Search over strain along [001] under uniaxial stress for a set band gap in Mn2TeSe (P4/mmm)

r2SCAN calculations in GPAW are used to find the strain along [001] under uniaxial stress that gives Mn2TeSe (P4/mmm) a band gap of 0.667 eV. A result within 0.010 eV counts as a match. The settings that can be computed are -3, -1.5, 0, +1.5 and +3 %.

First run: 0.716 eV at 0 %. Too high. A single run cannot show the direction, so +1.5 % is tried next. It gives 0.665 eV. That is within the allowed distance from 0.667 eV. The search is complete. The setting for exactly 0.667 eV is about +1.44 %, by interpolation between runs.